Among 15 crystals that contain silver, we want one with a density of 3.11 g/cm³, give or take 0.30 g/cm³. The calculations use r2SCAN-L in VASP and treat one candidate per run. For every candidate, the mean atomic mass is known beforehand and given below.

| candidate | structure | mean atomic mass (u) |
|---|---|---|
| AgAuPd2Sn | P3m1 | 127.3 |
| TiCu4Ag | F-43m | 68.3 |
| AlCd2AgS4 | I-42m | 61.0 |
| AgCSN | R3m | 41.5 |
| SrAgO2 | P4/mmm | 56.9 |
| CdCuAgSnSe4 | I-4 | 89.8 |
| InAg2 | Cmcm | 110.2 |
| AlAg2BSe4 | I-4 | 71.2 |
| AgRu | CsCl type | 104.5 |
| In2Ag | P4/mmm | 112.5 |
| GaInAg2TeSe3 | P1 | 95.6 |
| Cu3AgPt2 | P3m1 | 114.8 |
| Ag3Sn | Fm-3m | 110.6 |
| Ag3Sn | P6_3/mmc | 110.6 |
| InAgGeSe4 | I-4 | 87.3 |

In earlier results for crystals that contain silver, the density has mostly been higher where the mean atomic mass is higher, so the mean atomic mass serves as a guide for picking candidates.

1. The first candidate is CdCuAgSnSe4, and its density comes out as 5.60 g/cm³.
2. Too high, so we choose a lower mean atomic mass. The next candidate is TiCu4Ag (68.3 u), which gives 8.44 g/cm³.
3. The result for TiCu4Ag moved away from the target, against the rule of thumb, so the mean atomic mass is not all that counts. The search goes on. Since the value is too high, we pick AgCSN, whose mean atomic mass is lower at 41.5 u. The calculation gives 3.00 g/cm³.

Since this matches 3.11 g/cm³ within the tolerance, the search ends with this crystal.